Calculations with PBEsol, performed in VASP 6.6.1, are used to locate the strain along [001] under uniaxial stress at which ZnHg2Te3 (C2) has a volume per atom of 28.530 Å³, within 0.006 Å³. Calculations are available only at the following settings: -0.5, 0, +0.5 and +1 %.

A first calculation at 0 % yields 28.488 Å³. It is well established that stretching a crystal usually gives it more volume. As the current result was too low, the setting +0.5 % was the sensible next choice, and it returned 28.530 Å³. This meets the target within the tolerance, and two runs were needed in all.